Which of 8 crystals that contain gold has an elastic constant C11 of 139.66 GPa, within 3.00 GPa? The elastic constant C11 is calculated with optB88-vdW in VASP 6.6.1, one candidate at a time.

Earlier calculations give the volume per atom for each candidate. The values are listed below.

| candidate | structure | volume per atom (Å³) |
|---|---|---|
| Ga2Au | antifluorite | 20.00 |
| MgAu | CsCl type | 17.82 |
| Al2Au | antifluorite | 18.50 |
| CuAu3 | Cu3Au type | 16.58 |
| AgAu3 | Cu3Au type | 17.83 |
| AuPd2Sn | P4/mmm | 17.31 |
| Mg2AuAs | Heusler | 18.88 |
| AuSb2 | fluorite | 27.29 |

The choice is guided by earlier results. For crystals that contain gold, a larger volume per atom mostly means a lower elastic constant C11.

AgAu3 is calculated first and gives 149.49 GPa. Above target. We move to a larger volume per atom and calculate Mg2AuAs, at 18.88 Å³. This gives 132.20 GPa. A straight line through the two latest results hits the target at a volume per atom of roughly 18.43 Å³. The best match left is Al2Au with 18.50 Å³. Its value is 138.16 GPa. Its result meets the target of 139.66 GPa. This crystal is the answer.